### A target elastic constant C11 among crystals of three elements

The task is to find which of 12 crystals of three elements has an elastic constant C11 of 58.76 GPa, give or take 10.00 GPa. Each candidate is calculated in turn with MACE-MPA-0, using MACE 0.3.16. Here is the mean nearest-neighbour distance for each candidate, as found in earlier calculations.

| candidate | structure | mean nearest-neighbour distance (Å) |
|---|---|---|
| MgAl2Ga | I-4m2 | 2.930 |
| HfNbN2 | P4/mmm | 2.245 |
| Al2CuRu | P4mm | 2.571 |
| InCd2Pd | F-43m | 2.956 |
| V4MoN5 | R-3m | 2.046 |
| Cs3ICl2 | P-6m2 | 3.601 |
| LaTlTe2 | R-3m | 3.325 |
| MnCuHg2 | P4/mmm | 2.835 |
| NbAlMo | P3m1 | 2.732 |
| Ta3Nb3Sn2 | R32 | 2.729 |
| MgSiN2 | P3m1 | 1.792 |
| TiWSi2 | P-6m2 | 2.606 |

Previous results for crystals of three elements point to a pattern. Those with a larger mean nearest-neighbour distance tend to have a lower elastic constant C11, and this pattern steers the search. For TiWSi2, tried first, the elastic constant C11 is 142.81 GPa. This is too high, so the next candidate should have a larger mean nearest-neighbour distance: MgAl2Ga, with 2.930 Å. It gives 82.08 GPa. Following a straight line through the latest pair of results gives a mean nearest-neighbour distance of about 3.054 Å. At 2.956 Å, InCd2Pd is the closest candidate left, and it gives 56.57 GPa. With this, the target of 58.76 GPa is met within the tolerance, and the search among the crystals is over.